Finding the biaxial strain in the (0001) plane at which AlInO3 (R-3c) reaches a target density

At which biaxial strain in the (0001) plane the density of AlInO3 (R-3c) comes to 6.032 g/cm³, within 0.020 g/cm³, is settled here by calculations with MACE-MPA-0 in MACE 0.3.16. Only the settings -1, 0, +1 and +2 % were available for the runs.

With 0 % as the first setting, the result is 6.147 g/cm³. It is known that stretching a crystal usually lowers its density. With the present value too high, the next run therefore uses +1 %, which yields 6.062 g/cm³. Moving on in the same direction, the next run is at +2 % and gives 5.977 g/cm³. The search ends without a match. Between +1 % and +2 %, which are neighbours among the available settings, the result passes the target of 6.032 g/cm³, yet both values stay outside the tolerance. Of the two, +1 % comes closest, at 6.062 g/cm³, and linear interpolation places the target near +1.4 %.

The table below lists all runs described above, in the order in which they were carried out.

```
strain (%)  density (g/cm³)
0                     6.147
1                     6.062
2                     5.977
```